**Crystals of three elements with a specified effective electron mass**

This section searches 11 crystals of three elements for an effective electron mass of 0.550 mₑ within 0.050 mₑ, calculating one candidate after another with LDA in ABINIT.

The table lists the band gap of each candidate as obtained in earlier calculations.

| candidate | structure | band gap (eV) |
|---|---|---|
| GaInN2 | I-42d | 0.63 |
| Al3InO6 | R3 | 3.94 |
| SrCaS2 | R-3m | 2.03 |
| InAlSb2 | P3m1 | 0.47 |
| GaAlN2 | P-4m2 | 3.11 |
| ZrCoAs | half-Heusler | 1.24 |
| Mg3ZnSe4 | P3m1 | 1.86 |
| MgCdSe2 | P3m1 | 1.25 |
| BNO4 | I-4 | 6.59 |
| AlB3P4 | P-43m | 0.81 |
| Mg2HgS3 | P3m1 | 1.02 |

Earlier results for crystals of three elements show that those with a larger band gap mostly have a larger effective electron mass. This guides the choice of the next candidate. The first run, on GaAlN2, yields 0.292 mₑ. The value is below the target, which calls for a larger band gap. Al3InO6, at 3.94 eV, gives 0.399 mₑ. Too low. Next: BNO4, with a larger band gap (6.59 eV). Result: 1.378 mₑ. No untried candidate has a band gap in the interval from 3.94 eV to 6.59 eV, which is where the results and the search rule put the wanted crystal. The search therefore stops here, after three runs. Of the crystals computed, Al3InO6 came closest, with 0.399 mₑ.